Tuning the lattice parameter c of MgZnSi2N4 (Pc) by pressure

Goal: find the pressure that brings the lattice parameter c of MgZnSi2N4 (Pc) to 7.9737 Å within 0.0100 Å, using r2SCAN+rVV10 calculations in the unnamed code. I can run the calculation at 0, 5, 10 and 20 GPa and at no other setting.

At 0 GPa the result is 8.0675 Å. It is known that pressure usually shortens the lattice parameters. The value I have is too high, so I stepped to 5 GPa on the appropriate side and obtained 8.0059 Å. Since the change went the right way but fell short, the next setting is 10 GPa, further along. Result: 7.9507 Å. Conclusion: no available setting gives 7.9737 Å within tolerance. The results for 5 GPa and 10 GPa, which sit next to each other, fall on either side of it. 10 GPa comes closest with 7.9507 Å. Interpolating linearly between the two, I expect the target at about 7.9 GPa.